# Finding a crystal of chosen shear modulus among crystals that contain oxygen

One candidate at a time, the shear modulus of 12 crystals that contain oxygen is calculated with MACE-MPA-0+D3(BJ) in MACE 0.3.16 until one comes to 42 GPa within 3 GPa.

The table sets out the formation energy of every candidate, as known from earlier calculations.

| candidate | structure | formation energy (eV/atom) |
|---|---|---|
| GaInP6O18 | P1 | -2.2900 |
| AlGaIn2O6 | P-3m1 | -2.2285 |
| SrSn2PbO6 | Pmm2 | -2.0521 |
| SnO2 | rutile | -1.9366 |
| Sr2TaBiO6 | P2_1/c | -2.6947 |
| SrCaO4 | C2/m | -2.1855 |
| KLaHfSnO6 | P4/mmm | -2.9627 |
| MgZnH4O4 | P2/m | -1.6344 |
| NaLaHf2O6 | P4/mmm | -3.4872 |
| SiGeSn2O8 | C2 | -1.9565 |
| TiSiO4 | Cmmm | -3.0260 |
| SiGe2SnO8 | P1 | -2.0307 |

Among crystals that contain oxygen, a higher formation energy has mostly gone with a lower shear modulus in earlier results. The choice follows this.

1. First comes Sr2TaBiO6. Its shear modulus is 48 GPa.
2. As the value is above the target, GaInP6O18 is chosen next for its higher formation energy of -2.2900 eV/atom. It yields 41 GPa.

The result is close enough to the target, and the search among crystals stops here.